## Mean nearest-neighbour distance of Ga2In2AsP3 (Pm) as a function of biaxial strain in the (001) plane

At which biaxial strain in the (001) plane does the mean nearest-neighbour distance of Ga2In2AsP3 (Pm) reach 2.472 Å, within 0.001 Å? Calculations with SevenNet-l3i5 in SevenNet answer this. Calculations can be done for -0.75, 0, +0.75 and +1.5 % and for no other setting.

We start at 0 %. The result is 2.460 Å. The value so far is too low. We know that stretching a crystal usually moves its atoms apart. This points to +0.75 % as the next setting. It gives 2.466 Å. By a linear estimate, the target lies at about +1.50 %. The next run is at +1.5 %, the nearest available setting. It yields 2.472 Å. That is within the tolerance. The search ends at +1.5 %, with 2.472 Å, after three runs.